So for AlN (wurtzite), we're looking for the biaxial strain in the (0001) plane where the longitudinal speed of sound comes out at 10.41 km/s, within 0.02 km/s. The runs are PBEsol, done in Quantum ESPRESSO. We can't pick any setting we like. We can run at -1, 0, +1 and +2 %, and only there.

First run: 0 %. Result: 10.54 km/s.

The value is too high. To see which way it moves, we need a second run. At +1 % it's 10.41 km/s.

That is within the tolerance. We stop here.